# Target lattice parameter b for CoNi2RuSi8 (P2/m): search over pressure

For CoNi2RuSi8 (P2/m), the pressure giving a lattice parameter b of 3.81 Å within 0.01 Å is located by calculations with PBE in VASP. Calculations are available only at the following settings: 0, 2.5, 5 and 7.5 GPa.

The first run, at 0 GPa, gives 3.83 Å. It is known that pressure usually shortens the lattice parameters. As the value was too high, the search moved to 5 GPa, and the result was 3.79 Å. From a straight line through the two latest runs, the target lies at about 2.5 GPa. The nearest setting available is 2.5 GPa. It gives 3.81 Å. The result agrees with the target of 3.81 Å within the tolerance, so no further runs were made.